This entry finds the share of Ta replaced by Mo at which the density of TaNb (CsCl type) reaches 11.279 g/cm³, within 0.200 g/cm³. Calculations with PBEsol in GPAW 26.7.0 supply each value. Only the settings 0, 33.3, 66.7 and 100 % are available for this search.

At 66.7 %, the first calculation gives 10.831 g/cm³. The result lies below the target. A second run at 100 % shows the direction and gives 9.643 g/cm³. The direction was wrong. The next run, at 33.3 % on the opposite side, gives 11.916 g/cm³. Between the neighbouring settings 33.3 % and 66.7 % the result passes 11.279 g/cm³, yet neither setting reaches the tolerance. The search reports 66.7 % as the closest, with 10.831 g/cm³, and estimates from a straight line that the target lies at about 53 %.